**Target density for Sc3InN (Pm-3m): search over biaxial strain in the (001) plane**

For Sc3InN (Pm-3m), we look for the biaxial strain in the (001) plane at which the density equals 4.817 g/cm³ to within 0.007 g/cm³. Each run uses PET-OMat-S in UPET. The available runs cover -1, -0.5, 0, +0.5 and +1 % and no other settings.

Starting from 0 %, the calculation returns 4.894 g/cm³.
The current result is too high, and stretching a crystal usually lowers its density. The search accordingly continues with +1 % and obtains 4.821 g/cm³.
That meets the target of 4.817 g/cm³ within the tolerance. The search ends after two runs.